The pressure is varied until the calculated density of ZrGeO4 (P-4m2) comes within 0.020 g/cm³ of 5.905 g/cm³. All runs use MACE-MPA-0 in MACE. Calculations can be carried out only at the following settings: 0, 3, 6 and 12 GPa.

The initial run is made at 0 GPa and gives 5.710 g/cm³. At this stage the result was too low. It is known that pressure raises the density. Accordingly, the search moved to 6 GPa, where the calculated value was 5.910 g/cm³. This satisfies the tolerance. In total the search comprised two runs. Interpolation between the runs places exactly 5.905 g/cm³ at about 5.85 GPa.